We want the strain along [110] under uniaxial stress at which SnO2 (rutile) has a band gap of 0.86 eV, give or take 0.01 eV. The runs below use LDA in PySCF 2.15.1. Before these calculations, the structures had been relaxed with a different method, HSE06. You can't pick an arbitrary value here. Runs are possible only at -0.8, 0, +0.8 and +1.6 %.

Starting at 0 %, the run gives 0.82 eV. Too low, but a single run doesn't show the trend. A second run at −0.8 % gives 0.86 eV. That meets the target within the tolerance, and the search ends here.